I looked for the strain along the line at right angles to a shortest lattice vector under uniaxial stress at which the minimum direct gap of MoSeS (single layer) hits 1.77 eV (tolerance 0.01 eV), using PBEsol in VASP. Runs are only available at -1.5, -0.75, 0, +0.75 and +1.5 %.

First run at 0 %, result 1.71 eV. That is too low, and one run doesn't tell which way to go, so I tried +0.75 %: 1.67 eV. Wrong way. Going to the other side, -0.75 % gives 1.74 eV. A straight line through the last two runs reaches the target at about -1.39 %. The nearest available setting is -1.5 %, which gives 1.78 eV. 1.78 eV at -1.5 % is close enough to 1.77 eV. That took four runs.